Which of the crystals that contain hafnium has the wanted volume per atom

We search 14 crystals that contain hafnium for a volume per atom of 11.0 Å³, within 0.2 Å³, calculating one candidate at a time with r2SCAN in VASP 6.6.1. The candidates and their known mean atomic masses are as follows.

\begin{tabular}{lr}
\hline
candidate & mean atomic mass (u) \\
\hline
Zr3HfC2N2 (Pmm2) & 63.02 \\
HfNbW2Si4 (Pmm2) & 93.93 \\
HfGe2Sn (R3m) & 110.61 \\
HfNiPt2Si4 (Pm) & 92.46 \\
HfGaNi (P-62m) & 102.30 \\
HfTiPb3O7 (I4mm) & 80.00 \\
HfPd3 (Cu3Au type) & 124.44 \\
HfNiSi (half-Heusler) & 88.42 \\
Sr3ZrHf2O9 (P4/mmm) & 57.00 \\
HfTiSi4C6 (P3m1) & 34.23 \\
HfTa3O8 (Pmmm) & 70.78 \\
HfRuN2 (P-3m1) & 76.89 \\
HfW2N3 (P2/m) & 98.03 \\
HfSi2SnC2 (Imm2) & 62.90 \\
\hline
\end{tabular}

Previous work on crystals that contain hafnium shows that their mean atomic masses and volumes per atom mostly increase together, which guides the selection.

For HfGaNi, calculated first, the result is 15.1 Å³. This is too high, so a crystal with a lower mean atomic mass is next: HfRuN2, with 76.89 u. It gives 11.0 Å³. That settles the search: this crystal is the one wanted.